A target formation energy among crystals of three elements

There are 8 crystals of three elements to choose from. We want one whose formation energy is -0.3058 eV/atom, within 0.0200 eV/atom, and we calculate one candidate at a time with PBEsol in VASP 6.6.1.

The mean atomic mass of every candidate is known beforehand and is shown below.

```
candidate         mean atomic mass (u)
AgPd2Sn2 (P3m1)                  111.6
ZnHgSe2 (P2)                     106.0
CoPt3Sn4 (R3m)                   139.9
YAg2Sn (Heusler)                 105.8
SrSnS3 (R3m)                      60.5
Nb2CN (Pmmm)                      53.0
Al2CuAg (P2/m)                    56.3
Ti3NbC4 (Pm-3m)                   35.6
```

A trend from earlier results guides the choice. Among crystals of three elements, those whose mean atomic mass is higher mostly have a formation energy that is higher. The first candidate is Ti3NbC4, which gives -0.8792 eV/atom. Too low. To bring the value up, we move to a higher mean atomic mass. The next candidate is YAg2Sn with 105.8 u, and it gives -0.4220 eV/atom. A straight line through the last two results puts the target at a mean atomic mass of about 123.6 u. Of the crystals left, AgPd2Sn2 comes nearest, with 111.6 u. It gives -0.3953 eV/atom. The value is below the target. We therefore choose CoPt3Sn4, which has a higher mean atomic mass of 139.9 u, and obtain -0.2999 eV/atom. That value is near enough to the target, and we stop here with this crystal.